Finding the pressure that gives MoTeO6 (Pmm2) a target lattice parameter c

This page tracks a search for the pressure that brings the lattice parameter c of MoTeO6 (Pmm2) to 3.824 Å within 0.005 Å, with each run done in UPET at the PET-OMat-S level. The calculations can only be carried out at 0, 3, 6 and 12 GPa, so the answer has to come from among these settings.

Starting from 0 GPa, the result is 3.877 Å. Our current value is too high. Physics points the way here: pressure usually shortens the lattice parameters. Following that, we moved to 6 GPa and obtained 3.821 Å. With that, the result sits within the tolerance of the target, and the search closes after two runs.